Calculations with r2SCAN in VASP 6.6.1 are used to determine the pressure at which InS (Pnnm) attains a band gap of 1.04 eV, to within 0.03 eV. Before these calculations were made, the structures had been relaxed with a different method, PBEsol. It should be kept in mind that the available settings are restricted to 0, 1, 2 and 3 GPa, and no calculation can be performed between or beyond them.

Starting at 0 GPa, one obtains 1.28 eV. The search began at an end of the available settings, where the result proved too high. With every remaining option on the opposite side, the natural next step was 2 GPa, and it produced 0.86 eV. A straight line through the last two runs reaches the target at about 1.1 GPa. The nearest available setting is 1 GPa, which gives 1.04 eV. The result falls within the tolerance of the target, and the search is complete after three runs.